## Finding the pressure at which V (bcc) reaches a target lattice parameter a

Calculations with PBE in Quantum ESPRESSO determine at which pressure the lattice parameter a of V (bcc) reaches 2.9736 Å within 0.0050 Å. The accessible settings are limited to 0, 5, 10 and 20 GPa.

The calculation at 0 GPa comes first and gives 2.9965 Å. 10 GPa is chosen next because the value is too high and pressure usually shortens the lattice parameters. It gives 2.9470 Å.

A straight line through the last two runs reaches the target at about 4.6 GPa. The nearest available setting, 5 GPa, gives 2.9705 Å. The result matches the target of 2.9736 Å within tolerance, and no further runs are needed.